At which pressure does the minimum direct gap of Na2HgO2 (I4/mmm) reach 1.82 eV, within 0.02 eV? Calculations with rev-vdW-DF2 in CP2K 2026.2 are used to answer this question. Within this study, a crystal can be computed at 0, 2.5, 5 and 7.5 GPa only.

A first calculation at 7.5 GPa yields 1.52 eV. With the extreme setting of the first run giving too low a result, every remaining candidate lay on a single side of it. Of these, 5 GPa was tried next, and the calculation returned 1.60 eV. The two latest results, joined by a straight line, suggest about -1.9 GPa. At 0 GPa, the closest available value, the calculation gives 1.82 eV. With this result inside the tolerance, the search is complete after three runs.

The following table summarises each of these runs in turn, from the first to the last.

```
pressure (GPa)  minimum direct gap (eV)
7.5                                1.52
5                                  1.60
0                                  1.82
```